Search over pressure for a target change in volume per atom in CuBiF4 (R-3m)

The aim here is to find the pressure at which CuBiF4 (R-3m) has a change in volume per atom of −5.96 %, within 0.40 %. The change in volume per atom was calculated with r2SCAN in VASP 6.6.1. The setting can take only the values 2.5, 5, 7.5 and 10 GPa, and no other values were available for the calculations.

At 7.5 GPa, the first calculation yields −8.11 %.

This is too low, and a single run does not show in which direction to move, so a second run was made at 10 GPa. It gives −10.26 %.

The linear estimate based on the last two runs is about 5.0 GPa. At 5 GPa, the nearest setting available, the result is −5.79 %.

This is within the tolerance of the target, and the search ends here.